### Searching crystals that contain indium for a chosen estimated Vickers hardness

We look for a crystal with an estimated Vickers hardness of 5.2 GPa within 0.1 GPa among 10 crystals that contain indium. Each candidate gets its own LDA calculation in CP2K 2026.2. The table below lists the formation energy for each candidate, taken from earlier calculations.

| candidate | formation energy (eV/atom) |
|---|---|
| AlIn4AsP4 (Imm2) | -0.285 |
| GaInSb2 (P-4m2) | -0.113 |
| In3As2P (I-4m2) | -0.207 |
| GaIn2Sb2P (I-4m2) | -0.129 |
| Ga3InAsN3 (Cm) | -0.275 |
| Al2In2SbAsP2 (Pmm2) | -0.297 |
| Al2GaIn3P6 (P3m1) | -0.362 |
| Al2InP2N (I-4m2) | -0.573 |
| GaInAsP (Pmm2) | -0.268 |
| GaIn3As4 (P-43m) | -0.225 |

Earlier results for crystals that contain indium show that those with a higher formation energy mostly have a lower estimated Vickers hardness. We use this to guide the choice.

The search begins with Al2InP2N and obtains 7.2 GPa. Since the value is too high, we choose Al2In2SbAsP2, with a higher formation energy of -0.297 eV/atom, and obtain 5.2 GPa. With this the target 5.2 GPa is reached, and this crystal is our answer. The search uses two runs.